### Searching crystals of space group R-3m for a wanted volume per atom

Goal: a volume per atom of 22.8 Å³, within 0.4 Å³, among 9 crystals of space group R-3m. Method: r2SCAN+rVV10 in VASP, applied to one candidate after another.

For each candidate, the mean atomic mass is already known:

```
candidate,mean atomic mass (u)
MgZrN2,35.9
SnPbI4,138.9
GeBi2As2I2,127.7
PdBr2,88.7
Pb4P2Te2S5,100.5
GeBi2Te2Se2,129.1
GeBi2P2I2,115.2
NaMg2As2,44.3
GeBi2Sb2I2,141.1
```

The trend holds within crystals of space group R-3m. Earlier results link a higher mean atomic mass to a larger volume per atom in most cases. So the mean atomic mass guides the choice.

The first candidate is GeBi2Sb2I2. Its volume per atom comes out as 33.3 Å³. We are above the target. We pick a crystal with a lower mean atomic mass. That is PdBr2, with 88.7 u, and it gives 23.7 Å³. Too high. The next choice is NaMg2As2, whose mean atomic mass is lower, at 44.3 u. Its result is 23.0 Å³. That crystal meets the target of 22.8 Å³. The search ends after three runs.